The task is to find, among 13 films with (010) faces that contain tin, a crystal whose ionisation energy is 4.17 eV within 0.10 eV. I run PBEsol in VASP 6.6.1 for one candidate after another.

Before starting, I list the band gap of the candidates, which earlier calculations have already provided.

| candidate | crystal structure | film | band gap (eV) |
|---|---|---|---|
| SnPb4Se5(010) | R-3m | 8.6 Å | 0.78 |
| Si4GeSn(010) | Imm2 | 18.0 Å, H-capped | 0.30 |
| PbSnS2(010) | Amm2 | 6.2 Å | 0.68 |
| Si3Sn(010) | Fmm2 | 19.2 Å, H-capped | 0.32 |
| HfZn2SnO6(010) | P2_1/c | 8.0 Å | 1.98 |
| BaAg2SnSe4(010) | I222 | 7.4 Å | 1.32 |
| Na2CdSnSe4(010) | C2/m | 6.0 Å | 0.68 |
| ZnCdSnO4(010) | – | 10 Å, Zn at the surface | 1.03 |
| GeSnO4(010) | P2_1/c | 4.6 Å | 2.04 |
| SiSnSO3(010) | – | 9 Å, S at the surface | 1.19 |
| Sn2Sb2Te4Se(010) | Cm | 6.1 Å | 0.51 |
| Ge2SnN4(010) | P2_1/m | 6.4 Å | 0.67 |
| Sn2TeS(010) | Cm | 8.5 Å | 0.66 |

I choose the candidates using a trend from earlier results: among films with (010) faces that contain tin, the ionisation energy is mostly higher where the band gap is larger.

The first candidate is Ge2SnN4(010), and its ionisation energy comes out as 6.03 eV. I need a lower value, so I go to a crystal with a smaller band gap. For Si4GeSn(010), with 0.30 eV, I get 4.11 eV. This is the crystal I was looking for, so the search ends after two runs.